The question is at which biaxial strain in the (110) plane the volume per atom of W (bcc) reaches 15.191 Å³, within 0.010 Å³. We answer it with EAM calculations in LAMMPS. Only -1.5, -1, -0.5 and 0 % are possible settings for a run here.

Run one, at 0 %: 15.480 Å³. We are too high at the moment. We know that stretching a crystal usually gives it more volume. That points to −0.5 %, which gives 15.384 Å³.

A straight line through the last two runs reaches the target at about −1.51 %. The nearest available setting is −1.5 %, and it gives 15.191 Å³. This is close enough to 15.191 Å³, within the tolerance. The search ends after three runs.